Which of 10 films that contain silicon reaches a density of states near the Fermi level of 0.48 states/eV per atom, within 0.01 states/eV per atom? We answer by computing candidates in turn with PBEsol in VASP. Earlier calculations give the mean nearest-neighbour distance of each candidate, as listed below.

| candidate | crystal structure | film | mean nearest-neighbour distance (Å) |
|---|---|---|---|
| YNi2Si2(100) | I4/mmm | 7.8 Å | 2.3700 |
| VWSi4(100) | Cmmm | 11.2 Å | 2.5248 |
| NiSi2(111) | fluorite | 12.4 Å | 2.3146 |
| TiMoSi(001) | – | 7 Å, Mo at the surface | 2.5489 |
| Ta2Co3Si4(111) | – | 9 Å, Ta at the surface | 2.3130 |
| ZrNiSi2(100) | Pmn2_1 | 9.6 Å | 2.4168 |
| SiC(100) | Ama2 | 7.2 Å | 1.7192 |
| NiSiGe(110) | half-Heusler | 5.9 Å | 2.3626 |
| NbWSi4(010) | P2_1/m | 9.1 Å | 2.5650 |
| NiSi(010) | Pmmn | 11.5 Å | 2.3101 |

Among films that contain silicon, those with a larger mean nearest-neighbour distance mostly have a higher density of states near the Fermi level, according to earlier results. The search uses this trend.

1. NiSi2(111) is calculated first. The result is 0.32 states/eV per atom.
2. The result undershoots. A larger mean nearest-neighbour distance should help, so we take TiMoSi(001) (2.5489 Å). It returns 0.74 states/eV per atom.
3. A linear estimate from the last two results suggests a mean nearest-neighbour distance near 2.4039 Å. The closest remaining candidate is ZrNiSi2(100), with 2.4168 Å. Its result is 0.42 states/eV per atom.
4. The value lies below the target, so we move to a larger mean nearest-neighbour distance. VWSi4(100) has 2.5248 Å and gives 0.67 states/eV per atom.

A total of four runs did not yield the wanted crystal. The search rule, together with these results, points to a mean nearest-neighbour distance between 2.4168 Å and 2.5248 Å. None of the untried candidates has a mean nearest-neighbour distance within these bounds. The result closest to the target was that of ZrNiSi2(100), at 0.42 states/eV per atom.